**The surface energy of films with (11-20) faces: a search for a wanted value**

We now ask which of 12 films with (11-20) faces has a surface energy of 1.2 J/m², within 0.1 J/m². The surface energy is calculated with PBEsol in VASP 6.6.1, one candidate at a time. The table below summarizes the mean nearest-neighbour distance of each candidate, taken from earlier calculations.

```json
[
  {"candidate": "ZnCdNiSn(11-20)", "crystal structure": "P3m1", "film": "6.3 Å", "mean nearest-neighbour distance (Å)": 2.490},
  {"candidate": "AlBPN(11-20)", "crystal structure": "R3m", "film": "9.5 Å", "mean nearest-neighbour distance (Å)": 1.715},
  {"candidate": "WMoN2(11-20)", "crystal structure": "P-6m2", "film": "4.3 Å", "mean nearest-neighbour distance (Å)": 2.072},
  {"candidate": "TiSi3C4(11-20)", "crystal structure": "P3m1", "film": "6.3 Å", "mean nearest-neighbour distance (Å)": 1.836},
  {"candidate": "LaYO3(11-20)", "crystal structure": "P3m1", "film": "7.6 Å", "mean nearest-neighbour distance (Å)": 2.208},
  {"candidate": "HfSiC2(11-20)", "crystal structure": "P6_3mc", "film": "8.4 Å", "mean nearest-neighbour distance (Å)": 1.908},
  {"candidate": "MgBeHgS3(11-20)", "crystal structure": "P3m1", "film": "5.8 Å", "mean nearest-neighbour distance (Å)": 2.234},
  {"candidate": "CoAg(11-20)", "crystal structure": "R-3m", "film": "6.7 Å", "mean nearest-neighbour distance (Å)": 2.468},
  {"candidate": "SiSnC(11-20)", "crystal structure": "P3m1", "film": "3.6 Å", "mean nearest-neighbour distance (Å)": 2.014},
  {"candidate": "Mg2Cd3Te5(11-20)", "crystal structure": "R3m", "film": "4.6 Å", "mean nearest-neighbour distance (Å)": 2.733},
  {"candidate": "Al3GaBiAs3(11-20)", "crystal structure": "R3m", "film": "10.3 Å", "mean nearest-neighbour distance (Å)": 2.483},
  {"candidate": "Zr2Hf2C3N(11-20)", "crystal structure": "R-3m", "film": "8.2 Å", "mean nearest-neighbour distance (Å)": 2.204}
]
```

For films with (11-20) faces, earlier results suggest a simple trend: the mean nearest-neighbour distance and the surface energy tend to move in opposite directions, so a larger mean nearest-neighbour distance mostly means a lower surface energy. We let this trend guide the search.

For Al3GaBiAs3(11-20), the first crystal we calculate, the surface energy is 0.6 J/m². The result is below the target. We therefore choose a candidate with a smaller mean nearest-neighbour distance, namely MgBeHgS3(11-20) at 2.234 Å, and obtain 0.3 J/m². This result for MgBeHgS3(11-20) lies further from the target, which the rule of thumb did not predict. So the mean nearest-neighbour distance is only part of the picture, and we carry on. Since the value is too low, the next candidate should have a smaller mean nearest-neighbour distance. We take HfSiC2(11-20), with 1.908 Å, which gives 1.7 J/m². The last two results give a linear estimate. The target should lie at a mean nearest-neighbour distance of about 2.024 Å. Among those left, SiSnC(11-20) is closest at 2.014 Å. It yields 1.2 J/m². This is close enough to the target, so we have found the crystal in question.